Finding the right biaxial strain in the (0001) plane for a chosen minimum direct gap in Al2O3 (R-3c)

The goal is a minimum direct gap of 8.97 eV for Al2O3 (R-3c), give or take 0.05 eV. The question is what biaxial strain in the (0001) plane gets there. We use PBE0@PBE calculations in GPAW to find out. The structures themselves were not relaxed here. That was done before, with PBEsol. Runs were possible at a fixed set of settings only. These were -2, -1, 0, +1 and +2 %.

The search begins at -2 %, with a result of 9.12 eV. The first run sat at one end of the range of settings, and its value was too high. That leaves only settings on one side. The next run uses -1 %. It gives 8.94 eV. The value is within the tolerance. No further runs are needed. The runs suggest, by interpolation, that 8.97 eV itself is reached at about -1.17 %.